The aim is the biaxial strain in its plane at which BiSbTe3 (single layer) has a band gap of 0.49 eV, to within 0.02 eV. Calculations use PBEsol in VASP. Runs are restricted to -3, -1.5, 0, +1.5 and +3 %, and the search is confined to these settings.

At 0 %, the first calculation gives 0.77 eV. That is too high, and one run does not show which way to go, so a second run follows at -1.5 %. It gives 0.85 eV.

Since the last step went the wrong way, the next run is at +3 %, on the opposite side. It gives 0.48 eV. This is within the tolerance. The search is complete after three runs. Exactly 0.49 eV would fall near +2.90 %, interpolated from the runs.

All runs are collected in the following table in the order they were carried out.

| strain (%) | band gap (eV) |
|---|---|
| 0 | 0.77 |
| -1.5 | 0.85 |
| 3 | 0.48 |